### Pressure as a means of setting the density of MnFe6Pt (Cmmm)

At which pressure does the density of MnFe6Pt (Cmmm) attain 10.12 g/cm³, within a tolerance of 0.01 g/cm³? This question is addressed by PBE calculations in VASP. In the present work, only the settings 0, 1.5, 3 and 4.5 GPa were accessible to calculation.

The first run, at 0 GPa, gives 9.94 g/cm³. The value obtained so far is too low. Since pressure raises the density, the next run used 3 GPa, which gave 10.12 g/cm³. This falls within the tolerance, and the search is accordingly concluded.